Using PBE in CP2K, we calculate the ionisation energy of 10 films with (100) faces one by one until a value of 5.91 eV, within 0.10 eV, is found. The geometries entering these calculations had been relaxed with PBEsol.

The band gap of each candidate is known from earlier calculations and is listed below.

```
candidate         crystal structure                    film  band gap (eV)
CsTlP2S6(100)                  Imm2                  14.2 Å          1.634
ZnPbPF(100)                  P4/nmm                   7.9 Å          1.232
Zr5Ti5S2O18(100)                  –  10 Å, S at the surface          2.342
Li2ScInO4(100)                I-4m2                  10.6 Å          2.628
YSc4N5(100)                    C2/m                   9.3 Å          0.630
SiO2(100)                    rutile                  10.5 Å          4.694
RbTlO(100)                   P4/nmm                  12.7 Å          0.487
AlGa2Bi3(100)                 I-4m2                   9.0 Å          0.171
Sc3Al2N5(100)                  C2/m                  13.2 Å          0.931
Al3In2AsP4(100)                Imm2                   8.0 Å          1.419
```

Among films with (100) faces, a larger band gap mostly goes with a higher ionisation energy, according to earlier results. The search uses this trend. The calculation begins with Zr5Ti5S2O18(100) and yields 7.30 eV. The value is too high. We therefore turn to ZnPbPF(100), whose band gap is smaller at 1.232 eV, and obtain 4.71 eV. Drawing a straight line through the last two points gives a band gap of about 1.746 eV for the target. CsTlP2S6(100), with 1.634 eV, is the nearest of those left and gives 5.48 eV. No untried candidate has a band gap in the interval from 1.634 eV to 2.342 eV, which is where the results and the search rule locate the wanted crystal. The search therefore stops here. The nearest result was that of CsTlP2S6(100), 5.48 eV.